Finding the pressure at which Cd2Sn2SeS3 (Cm) reaches a target minimum direct gap

The task is to find the pressure at which Cd2Sn2SeS3 (Cm) has a minimum direct gap of 1.06 eV, to within 0.01 eV. Calculations with mBJ, performed in VASP, provide the answer. Before the present calculations, all structures were relaxed with PBEsol. Only the settings 0, 2, 4 and 6 GPa can be used in the calculations.

We begin at 0 GPa and obtain 1.18 eV.

An initial value above the target, obtained at the limit of the range, left settings on only one side to try. Next was 4 GPa: 1.06 eV.

This result lies within the tolerance of the target, and the search ends here.